In this part I wanted to find out at which biaxial strain in the (0001) plane the density of Ge3N4 (P6_3/m) reaches 5.382 g/cm³, within 0.010 g/cm³. To answer this I ran calculations with CHGNet 0.3.0+D3(BJ) in the chgnet package. I could only run the calculations at -4.5, -3, -1.5 and 0 %.

My first run, at 0 %, gave 5.204 g/cm³.

The value so far was too low. Since stretching a crystal usually lowers its density, I moved to -3 %, which gave 5.381 g/cm³.

That is close enough to the target of 5.382 g/cm³, and the search ended after two runs.